Task: find the share of Sb replaced by As at which the maximum zone-centre vibration frequency of Mg3Sb2 (P-3m1) reaches 312.4 cm⁻¹, within 3.0 cm⁻¹. Calculations use PET-MAD-S 1.6 in UPET. The run grid is fixed at 0, 25, 50, 75 and 100 %. Points between these settings cannot be run.

We begin at 0 % and get 304.1 cm⁻¹. The first run used a setting at the end of the range. Its result was too low. Only settings on one side remain. The next run uses 25 %. It gives 314.2 cm⁻¹. This falls within the tolerance, and the search is done.